Among 11 crystals of space group P3, one was sought whose band gap came to 1.707 eV, to within 0.200 eV. The candidates were calculated one by one with PBE, using GPAW. Values of the mean nearest-neighbour distance, known for each candidate from earlier work, are given in the table below.

```
candidate      mean nearest-neighbour distance (Å)
HfSi3O8                                       1.66
Ge7Pb5                                        2.65
Si3Ge                                         2.38
Pd6SiGe2                                      2.50
ZrSi2GeO8                                     1.67
TiSi3O8                                       1.65
Ta3NbV2N6                                     2.04
K3SO2                                         2.17
Na3Sc3Ag6AsP5                                 2.67
Ge7Sn5                                        2.60
K4TaSbO6                                      2.21
```

Among crystals of space group P3, a larger mean nearest-neighbour distance had mostly gone with a smaller band gap in earlier results. The choice of candidates followed this trend. The search began with HfSi3O8, which gave 4.964 eV. Too high a value led to Si3Ge, whose mean nearest-neighbour distance of 2.38 Å was larger. The calculation gave 0.406 eV. A linear estimate from the last two results placed the target near a mean nearest-neighbour distance of 2.17 Å. The closest remaining candidate was K3SO2, with 2.17 Å, which gave 1.731 eV. With this, the crystal in question had been found, and the search concluded.